Here the search is over 9 films with (001) faces that contain tellurium for a work function of 2.930 eV, allowing 0.060 eV. The calculations are done one at a time with r2SCAN in the unnamed plane-wave code. From earlier calculations, the mean nearest-neighbour distance of each candidate is already known:

| candidate | crystal structure | film | mean nearest-neighbour distance (Å) |
|---|---|---|---|
| InTe(001) | – | 9 Å, In at the surface | 3.09 |
| PdTe2(001) | Pa-3 | 16.7 Å | 2.73 |
| InCd2Te3(001) | – | 9 Å, Cd at the surface | 3.01 |
| Ni3Te2(001) | P2_1/m | 15.2 Å | 2.49 |
| Zn2InTe3(001) | – | 9 Å, Zn at the surface | 2.82 |
| Ta4InTe4Se4(001) | F-43m | 16.8 Å | 2.61 |
| YbTe(001) | rock salt | 15.6 Å | 3.10 |
| Te(001) | Pm-3m | 9.6 Å | 3.02 |
| Y5AuTe4(001) | I4/m | 12.1 Å | 2.93 |

Earlier results for films with (001) faces that contain tellurium suggest that a larger mean nearest-neighbour distance usually goes with a smaller work function, and we use that to guide the choice.

1. First up is Zn2InTe3(001), and its work function is 4.370 eV.
2. Since the result is too high, I moved to a crystal with a larger mean nearest-neighbour distance, namely YbTe(001) (3.10 Å), which gives 2.894 eV.

That is within tolerance, so this crystal is the answer to the search.